To locate the biaxial strain in the (001) plane at which TaFeSb (half-Heusler) attains a volume per atom of 17.58 Å³ within 0.02 Å³, we performed PET-OMat-S calculations in UPET 0.3.1 at several settings. Runs are available at -1, -0.5, 0, +0.5 and +1 % and at no other setting.

We begin at -0.5 %, where the calculation yields 17.46 Å³. As the current result is too low and stretching a crystal usually gives it more volume, the search continues on the side this indicates, with +0.5 %. That run gives 17.70 Å³.

Fitting a straight line to the last two results suggests a setting of about 0.00 %. The run at 0 %, which is closest to this estimate, gives 17.58 Å³. The result therefore agrees with the target of 17.58 Å³ within the tolerance, and no further runs are needed.

All calculations made in the course of this search appear in the table below, in the order in which they were run.

```
strain (%)  volume per atom (Å³)
-0.5                       17.46
0.5                        17.70
0                          17.58
```